We looked for a crystal among 8 crystals that contain iodine whose band gap is 0.906 eV, with a tolerance of 0.100 eV. Each candidate was calculated in turn with r2SCAN in GPAW. From earlier calculations we already know the formation energy for every candidate. These values are shown here:

| candidate | structure | formation energy (eV/atom) |
|---|---|---|
| CsRbPdIBr5 | Imm2 | −1.257 |
| ZrPbPI | R3m | −0.656 |
| Ca4CI4 | I4/mmm | −1.195 |
| Cs3RbLi2In2I12 | R3m | −1.406 |
| CsSnIBr2 | P4/mmm | −1.371 |
| CsLiI2 | P-3m1 | −1.622 |
| Rb2SnI6 | P2_1/c | −1.195 |
| NaI | rock salt | −1.613 |

Among crystals that contain iodine, earlier results show that a smaller band gap is mostly found where the formation energy is higher. This guided our choice. We started with ZrPbPI, which gives 0.000 eV. Since this is too low, the next candidate should have a lower formation energy. We chose Rb2SnI6 (−1.195 eV/atom) and got 0.957 eV. This crystal fits the target of 0.906 eV, and the search ends after two runs.